### Search over strain along [11-20] under uniaxial stress for a target density of WMo3S8 (P-6m2)

Which strain along [11-20] under uniaxial stress gives WMo3S8 (P-6m2) a density of 6.12 g/cm³ within 0.01 g/cm³? Calculations with PET-OMAD-S+D3(BJ) in UPET 0.3.1 answer this. No settings other than -1.5, -0.75, 0, +0.75 and +1.5 % can be run.

We start at 0 % and obtain 6.17 g/cm³. The search moves to +1.5 %, because the value is too high and stretching a crystal usually lowers its density. The result there is 6.11 g/cm³. This is within the tolerance, so the search ends after two runs. The interpolated setting for exactly 6.12 g/cm³ is about +1.250 %.